## A screen of crystals that contain germanium by formation energy

Which of 14 crystals that contain germanium has a formation energy of -2.13 eV/atom, within 0.09 eV/atom? The formation energy was calculated for one candidate at a time with PBE+U in VASP. The following table gives the previously known mean atomic mass for every candidate.

```
candidate,mean atomic mass (u)
EuPt2Ge2 (P2_1/c),137.5
EuSi3GeO9 (P-6c2),32.3
Gd2Cu4SiGe3 (P4mm),81.5
MnFe6Ge2O9 (I4/mmm),37.7
GdFe4Ge2 (Pnnm),75.1
Gd3Fe4Ge4 (Immm),89.6
Gd2MgGe2 (P4/mbm),96.8
V2Ge4Pb3O14 (P321),53.8
TiNi4GeO8 (F-43m),34.5
EuGeS3 (P-1),64.2
Cr2FeGe2O8 (P2_1/c),33.3
Gd3Al2Pt4Ge2 (Cmcm),131.9
CaVGeO5 (C2/c),30.5
EuPt4Ge12 (Im-3),106.1
```

For crystals that contain germanium, earlier results indicate that the formation energy is mostly higher where the mean atomic mass is higher. The choice of candidates follows this tendency.

A first calculation on Gd2Cu4SiGe3 yields -0.51 eV/atom.

To lower the result, a candidate with a lower mean atomic mass is needed. CaVGeO5, at 30.5 u, gives -2.68 eV/atom.

Linear estimate from the last two points: target at a mean atomic mass of about 43.4 u. Closest remaining candidate: MnFe6Ge2O9, at 37.7 u. Result: -1.12 eV/atom.

Linear estimate from the last two results: a mean atomic mass of about 33.0 u. The closest remaining candidate is Cr2FeGe2O8, at 33.3 u. It gives -2.08 eV/atom.

This crystal meets the target within the tolerance and is the one sought.